The question addressed here is what biaxial strain in the (0001) plane gives MgZnO2 (R-3m) a birefringence of -0.008, allowing a deviation of 0.002. It is answered by calculations with PBE in VASP. The available settings are limited to -2, -1, 0, +1 and +2 %.

The first run, at 0 %, gives -0.015. A second run at -2 % is needed to find the direction, since the value so far is too low. It returns 0.005. From a linear estimate based on the last two runs, about -0.7 % is expected to give the target. The calculation is therefore run at -1 % and returns -0.007. This result is close enough to the target, within the stated tolerance, and the search ends at this point.